The in-plane stress of Zr2HfTiO8 (P-42m) as a function of biaxial strain in the (001) plane

The study seeks the biaxial strain in the (001) plane at which Zr2HfTiO8 (P-42m) has an in-plane stress of 3.790 GPa, within 0.500 GPa. We run PBE in VASP to find it. Runs are available at -1.5, -0.75, +0.75 and +1.5 % and at no other setting.

The search begins at +0.75 %, which gives 2.774 GPa. The value so far is too low. Since more stretching needs more tensile stress, the search moves to +1.5 %, which gives 5.380 GPa. Settings +0.75 % and +1.5 % are neighbours, and their results enclose the target of 3.790 GPa. Neither result lies within the tolerance, so the search stops without a match. The nearest result belongs to +0.75 % (2.774 GPa), and a straight line between the two reaches 3.790 GPa at roughly +1.04 %.